Calculations with VASP 6.6.1 at the LDA level are applied to 10 crystals that contain phosphorus, one at a time, to find a crystal whose density of states near the Fermi level is 0.23 states/eV per atom within 0.01 states/eV per atom. Before these calculations, all structures were relaxed using PBE+D3(BJ). Listed below is the known mean atomic mass of each candidate crystal.

<table>
<tr><th>candidate</th><th>structure</th><th>mean atomic mass (u)</th></tr>
<tr><td>WPI</td><td>P-6m2</td><td>113.9</td></tr>
<tr><td>IrP4</td><td>Immm</td><td>63.2</td></tr>
<tr><td>CoP4</td><td>Immm</td><td>36.6</td></tr>
<tr><td>ZrMoPCl</td><td>Pmm2</td><td>63.4</td></tr>
<tr><td>RhP4</td><td>Immm</td><td>45.4</td></tr>
<tr><td>WPBr</td><td>P-6m2</td><td>98.2</td></tr>
<tr><td>As4P3I3</td><td>Cm</td><td>77.3</td></tr>
<tr><td>VPSe2S2</td><td>P3m1</td><td>50.7</td></tr>
<tr><td>AlP3N4</td><td>Imm2</td><td>22.0</td></tr>
<tr><td>AlP3N4</td><td>Pmm2</td><td>22.0</td></tr>
</table>

Earlier results for crystals that contain phosphorus point to a common trend: where the mean atomic mass is higher, the density of states near the Fermi level is mostly higher as well. This relation guided the choice of candidates. The first candidate is WPBr, whose density of states near the Fermi level comes out as 0.82 states/eV per atom. Too high a result leads next to AlP3N4 (Imm2), whose mean atomic mass of 22.0 u is lower, and the calculation gives 0.23 states/eV per atom. As this result meets the target within the tolerance, this crystal is the one being looked for, and the search was complete after two runs.